At what biaxial strain in the (0001) plane does TaVN2 (P-6m2) reach a density of 11.07 g/cm³, to within 0.04 g/cm³? To find out, we run PBEsol calculations in Quantum ESPRESSO at several settings. Calculations are possible at -2, -1, 0, +1 and +2 %, and at no other settings.

The first run, at 0 %, gives 11.28 g/cm³.

We know that stretching a crystal usually lowers its density. With the current value too high, the workflow steps to +1 % and obtains 11.09 g/cm³.

That is close enough to 11.07 g/cm³, and the search ends after two runs.